Searching crystals of four elements for a target band gap

Among 11 crystals of four elements, we searched for one with a band gap of 1.9 eV, within 0.1 eV, calculating the band gap with optB88-vdW in SIESTA 5.4.2 for one candidate at a time. Earlier calculations had provided the formation energy for every candidate, as summarised in the following table.

\begin{tabular}{lrr}
\hline
candidate & structure & formation energy (eV/atom) \\
\hline
ScGaIn2O6 & R3 & -2.438 \\
Sn2Pb4Bi2O13 & Imm2 & -1.334 \\
MgAgPdSn & F-43m & -0.385 \\
ZrNi2GeN4 & Cm & -0.149 \\
CaCdBiF & P4/nmm & -1.803 \\
KLaTi2O6 & Pmm2 & -3.567 \\
ScTi2AgO6 & I-42m & -2.960 \\
BaCaRu2O6 & I-42m & -2.152 \\
Ba2ZrPbO6 & Fm-3m & -2.942 \\
Mg2VGaP4 & I-4 & -0.378 \\
Y2SnPbO6 & R32 & -2.564 \\
\hline
\end{tabular}

Previous results on crystals of four elements showed the formation energy and the band gap mostly moving in opposite directions, those with a higher formation energy having a smaller band gap. This guided the search.

For ScTi2AgO6, calculated first, the band gap came out as 1.5 eV.

The result fell short of the target, so a candidate with a lower formation energy was calculated next. For KLaTi2O6, with -3.567 eV/atom, the result was 1.9 eV.

This crystal was therefore identified as the one sought, and the search ended after two runs.